We want the share of Nb replaced by W at which Nb (bcc) has a volume per atom of 16.38 Å³, give or take 0.10 Å³. To find it we run PET-MAD-S 1.6 calculations with UPET. Keep in mind, though, that runs are possible at 0, 25, 50, 75 and 100 % and nowhere in between.

Beginning at 25 %, the result is 17.56 Å³. We're too high, and we need a second point to see the trend, so we run at 50 %. The result is 17.03 Å³. A straight line through the last two runs reaches the target at about 81 %. The nearest setting we can use is 75 %, and it gives 16.44 Å³. That is close enough, and with three runs made the search is finished.